This brief seeks the biaxial strain in the (0001) plane that brings the volume per atom of GaInSeS (R3m) to 26.53 Å³ within 0.06 Å³, using PBE+D3 in CP2K 2026.2. The choice of setting is confined to -1.6, -0.8, 0, +0.8 and +1.6 %.

The first run, at 0 %, gives 25.89 Å³. Current value: too low. As stretching a crystal usually gives it more volume, the search turns to +0.8 %, which returns 26.22 Å³.

By a linear estimate the target lies at about +1.55 %. The nearest setting is +1.6 %, and it returns 26.50 Å³. That meets the target of 26.53 Å³ within the tolerance, and the search stops after three runs.